## Finding a crystal with a chosen mean nearest-neighbour distance among crystals that contain tantalum

I want to find, among 12 crystals that contain tantalum, one with a mean nearest-neighbour distance of 2.57 Å, within 0.03 Å. I compute the candidates one after another with GFN1-xTB in tblite. For every candidate I already have the mean atomic mass:

| candidate | structure | mean atomic mass (u) |
|---|---|---|
| TaW7 | Im-3m | 183.5 |
| TaSi4C5 | P3m1 | 35.3 |
| TaSi7C8 | P3m1 | 29.6 |
| TaRu11 | R32 | 107.7 |
| TaSi3Ge4 | Amm2 | 69.5 |
| TaW6 | Fmmm | 183.4 |
| TaMo3Se8 | P-6m2 | 91.7 |
| TaSi3Ge4 | P-4m2 | 69.5 |
| TaWMo2Se8 | P-6m2 | 99.0 |
| TaSi8SnC10 | R3m | 32.2 |
| TaSi3Ge3C | Cm | 61.9 |
| TaWMo2S8 | P-6m2 | 67.8 |

In earlier results for crystals that contain tantalum, the ones with a higher mean atomic mass have mostly shown a larger mean nearest-neighbour distance. This guides which candidate I try next.

For the first candidate, TaSi8SnC10, the result is 1.94 Å.

The value is below the target. I move to TaWMo2Se8, whose mean atomic mass is higher (99.0 u), and obtain 2.56 Å.

That matches the target of 2.57 Å within the tolerance, and I stop after two runs.